# In search of the right share of Cl replaced by Br: the maximum zone-centre vibration frequency of CsCl (CsCl type)

The aim here is to find the share of Cl replaced by Br at which CsCl (CsCl type) attains a maximum zone-centre vibration frequency of 101 cm⁻¹, to within 2 cm⁻¹. The answer comes from calculations with PET-OMAD-S, run in UPET. Within this study, a crystal can be computed at 0, 33.3, 66.7 and 100 % only.

The first run, at 66.7 %, gives 88 cm⁻¹. This is too low, and a single run does not show which way to go, so a second run is made at 100 %. It gives 73 cm⁻¹. The two latest results, joined by a straight line, suggest about 38 %. At 33.3 %, the closest available value, the calculation gives 102 cm⁻¹. The result falls within the tolerance, which concludes the search.